The question is at which biaxial strain in the (0001) plane the volume per atom of Ni3Pb2S2 (R-3m) reaches 18.1 Å³, within 0.1 Å³, and r2SCAN calculations in VASP 6.6.1 are used to find it. Keep in mind that the available settings are limited to -1.5, 0, +1.5 and +3 %.

The first run, at 0 %, gives 17.8 Å³.

The value so far is too low, and since stretching a crystal usually gives it more volume, the next setting to try is +3 %, which gives 18.4 Å³.

Drawing a straight line through the two most recent points puts the target near +1.5 %, so the next run is at +1.5 %, the closest setting available, and it yields 18.1 Å³.

That is within the tolerance of the target, so the search stops here.